Finding a crystal with a chosen density among crystals that contain selenium

Our task is to find, among 13 crystals that contain selenium, a crystal whose density is 5.569 g/cm³, within 0.080 g/cm³. We use HSE06 in the unnamed code and calculate one candidate after another.

Here is the mean atomic mass of each candidate, which is already known:

```
candidate	structure	mean atomic mass (u)
ZnTlAsSe	R3m	106
Ga2Cu2Se3S	C2	67
Ba2HfSe2S2	I4/mmm	96
Zn4CdTeSe4	Imm2	82
InCuSeS	P1	72
AlAgSeS	I2_12_12_1	61
AlCuSe2	I-42d	62
Zn2SeS	P-4m2	60
TiSe	WC type	63
LiIn2BiSe2	I-4m2	101
Pb2TeSe	Pmmn	155
TiZnCu2Se2S2	Fmm2	58
LiInSeS	I2_12_12_1	58
```

To choose well, we use what earlier results show for crystals that contain selenium, namely that a higher mean atomic mass mostly comes with a higher density. The first candidate is LiInSeS, which gives 3.947 g/cm³. To bring the value up, we go to a crystal with a higher mean atomic mass: LiIn2BiSe2, at 101 u. This gives 5.561 g/cm³. That is the crystal we wanted. The search ends here.